### Determination of the biaxial strain in the (001) plane that yields a prescribed mean nearest-neighbour distance in CaMgZn4As4 (P2/m)

The aim is a mean nearest-neighbour distance of 2.5096 Å for CaMgZn4As4 (P2/m), with a tolerance of 0.0010 Å. The required biaxial strain in the (001) plane is located by a series of LDA+U calculations in VASP 6.6.1. The settings considered here are restricted to -3.6, -2.4, -1.2 and 0 %.

The search is begun at -2.4 %, where 2.5003 Å is found.

It is known that stretching a crystal usually moves its atoms apart. With the current value too low, the calculation was therefore repeated at 0 %, which yielded 2.5178 Å.

From a straight line through the two most recent results, the target is expected at about -1.1 %. The run is made at -1.2 %, the nearest available setting, and gives 2.5102 Å.

The target is thus reached within the tolerance, and the search was completed after three runs.

The following table gathers every run reported here, in order of execution.

```
strain (%)  mean nearest-neighbour distance (Å)
-2.4                                     2.5003
0                                        2.5178
-1.2                                     2.5102
```